Among 12 crystals of three elements, one is sought whose effective hole mass equals 0.165 mₑ to within 0.030 mₑ. Candidates are calculated in turn with LDA, using FLEUR MaX-R8.1. All structures used here were first relaxed with PBEsol. The minimum direct gap of each candidate, known from earlier calculations, is listed in the table below.

| candidate | structure | minimum direct gap (eV) |
|---|---|---|
| Al4As3P | Amm2 | 1.31 |
| K2HgF4 | I4/mmm | 3.25 |
| TaFeSb | half-Heusler | 1.52 |
| Al2InN3 | I-4m2 | 1.77 |
| Hg2IBr | I4mm | 2.09 |
| Mg3CdS4 | P-43m | 2.50 |
| CaSb2O6 | P-31m | 3.04 |
| AlBP2 | P-4m2 | 0.60 |
| BaMg2Sb2 | P-3m1 | 1.47 |
| TlPbBr3 | cubic perovskite | 1.34 |
| CsPbBr3 | cubic perovskite | 1.39 |
| Ga2CdS4 | spinel | 1.48 |

The selection is guided by a trend found earlier for crystals of three elements: those with a larger minimum direct gap tend to have a larger effective hole mass.

The first candidate is TlPbBr3, for which the effective hole mass comes out as 0.122 mₑ.

Since the value is too low, CsPbBr3 is calculated next, its minimum direct gap (1.39 eV) being larger. The result is 0.133 mₑ.

Being too low, this result points to a crystal with a larger minimum direct gap. The choice falls on BaMg2Sb2 (1.47 eV), which yields 0.221 mₑ.

The search ends without a match. From the results so far and the rule that guided the search, the wanted crystal should have a minimum direct gap between 1.39 eV and 1.47 eV. None of the untried candidates falls in that range. The closest result was that of CsPbBr3, at 0.133 mₑ.